The biaxial strain in the (0001) plane that brings the in-plane stress of Si4GeSn3 (P3m1) to 0.96 GPa ± 0.20 GPa is sought, using PET-MAD-S 1.6 in UPET. Runs are possible only at -1.6, -0.8, +0.8 and +1.6 %.

At +1.6 %, the result is 2.03 GPa.

The value is too high. Since more stretching needs more tensile stress, the next run uses +0.8 %, which gives 1.04 GPa.

With this result inside the tolerance, the search ends. It took two runs.